This entry tracks a search for the strain along [010] under uniaxial stress that brings the maximum zone-centre phonon frequency without LO shift of Si2Ge3Sn (Imm2) to 350.7 cm⁻¹, within 0.5 cm⁻¹, using SevenNet-l3i5 calculations in SevenNet. Calculations are available only at the following settings: -3, -2, -1 and 0 %.

The search begins at 0 %, which gives 343.3 cm⁻¹. The first run sat at one end of the available settings and its value came out too low. That leaves only the settings on one side, so the next run uses −2 %, which gives 350.8 cm⁻¹. This is within the tolerance of the target, so the search stops here after two runs. Interpolation between the runs gives about −1.97 % as the setting for exactly 350.7 cm⁻¹.